At what strain along [010] under uniaxial stress does the volume per atom of KAuCl4 (P2_1/c) come to 28.50 Å³, within 0.01 Å³? This is settled by calculations with r2SCAN in VASP 6.6.1. No settings other than 0, +0.8, +1.6 and +2.4 % were accessible to the calculations.

The search starts at 0 %, which gives 28.29 Å³. Since stretching a crystal usually gives it more volume and the present value is too low, +0.8 % is the natural next setting. It yields 28.34 Å³. The direction was right but the step too small, so +2.4 % is tried next, giving 28.50 Å³. This falls within the tolerance, which concludes the search.